At which pressure does the Fermi velocity of VB2 (P6/mmm) reach 5.33 ×10⁵ m/s, within 0.01 ×10⁵ m/s? This is answered with PBEsol calculations in the unnamed code. The accessible settings are limited to 0, 5, 10 and 15 GPa, and no intermediate values can be run.

Starting at 10 GPa, the result is 5.24 ×10⁵ m/s.
This is too low, and one run does not show which way to go, so a second run is made at 5 GPa. It gives 5.14 ×10⁵ m/s.
The last two runs, joined by a straight line, put the target near 14.5 GPa. 15 GPa is the closest available setting and gives 5.33 ×10⁵ m/s.
This meets the target of 5.33 ×10⁵ m/s within the tolerance, and no further runs are needed after three runs.